# Finding the biaxial strain in its plane at which MoS2 (single layer) reaches a set minimum optical phonon frequency

Which biaxial strain in its plane brings the minimum optical phonon frequency of MoS2 (single layer) to 274.7 cm⁻¹, within 0.7 cm⁻¹? Calculations with LDA, done in VASP 6.6.1, settle this. The available settings are 0, +1.5, +3 and +4.5 %. No other setting can be run.

The first run, at 0 %, gives 289.3 cm⁻¹. Run 1 was at an end of the available range. The value was too high. The search continues on the one remaining side. Setting +1.5 % gives 285.6 cm⁻¹.

The step helped, but more is needed. At +4.5 %, the run gives 274.6 cm⁻¹. The result is close enough to the target. No further run is needed. Interpolating between runs, the setting for exactly 274.7 cm⁻¹ is about +4.47 %.